Search among silver-doped crystals for a crystal with a given substitution energy

Calculations with r2SCAN in the unnamed code were run on one candidate at a time to find which of 12 silver-doped crystals had a substitution energy of 4.23 eV, within 0.20 eV. The following values of distance to the site's neighbours, one per candidate, came from earlier calculations.

```
candidate  crystal structure                      defect  mean distance to neighbours (Å)
Ti2Cu                 I4/mmm  Ag-doped, cell of 27 atoms                           2.8065
Cu3SbTe4               I-42m  Ag-doped, cell of 32 atoms                           2.7361
TiAu                  P4/nmm  Ag-doped, cell of 32 atoms                           2.9880
CdSe               rock salt  Ag-doped, cell of 32 atoms                           2.8574
In3Pd2                 P-3m1  Ag-doped, cell of 30 atoms                           2.9282
Sc4C3                  I-43d  Ag-doped, cell of 28 atoms                           2.2767
FeNiSb                   R3m  Ag-doped, cell of 24 atoms                           2.6839
ZrTi3Si4                  Pm  Ag-doped, cell of 32 atoms                           2.7101
Si3N4                 P6_3/m  Ag-doped, cell of 42 atoms                           2.0319
Cu3Ge               P6_3/mmc  Ag-doped, cell of 24 atoms                           2.6780
Pt2Si                 I4/mmm  Ag-doped, cell of 24 atoms                           2.7307
NiPdSi2               Pmn2_1  Ag-doped, cell of 32 atoms                           2.6277
```

Earlier results for silver-doped crystals showed that those with a larger distance to the site's neighbours mostly had a lower substitution energy. This guided the choice of candidates.

1. The first candidate was Ag-doped CdSe, with a substitution energy of 1.49 eV.
2. The value was too low. The search moved to a smaller distance to the site's neighbours with Ag-doped NiPdSi2 (2.6277 Å), which gave 2.32 eV.
3. A straight line through the last two results put the target at a distance to the site's neighbours of about 2.0991 Å. Of the remaining candidates, Ag-doped Si3N4 came nearest, with 2.0319 Å, and it gave 10.50 eV.
4. Being too high, the value called for a crystal with a larger distance to the site's neighbours. Ag-doped Sc4C3, at 2.2767 Å, was chosen and gave 4.23 eV.

This crystal met the tolerance, and the search ended with it. In total, four runs were made.